It is to be determined at which biaxial strain in the (001) plane the volume per atom of PdWSi (Pnma) reaches 14.893 Å³, within 0.020 Å³. This is answered by calculations with PBE in VASP 6.6.1. Runs are restricted to the settings -1, 0, +1 and +2 %.

The search is started at 0 %, where 14.758 Å³ is found. The value obtained so far is too low. Since stretching a crystal usually gives it more volume, the next run is made with +2 %, which gives 15.055 Å³. A straight line through the last two runs reaches the target at about +0.9 %. The nearest available setting, +1 %, is used next and gives 14.905 Å³. The search therefore ends, the target of 14.893 Å³ having been reached within the tolerance after three runs.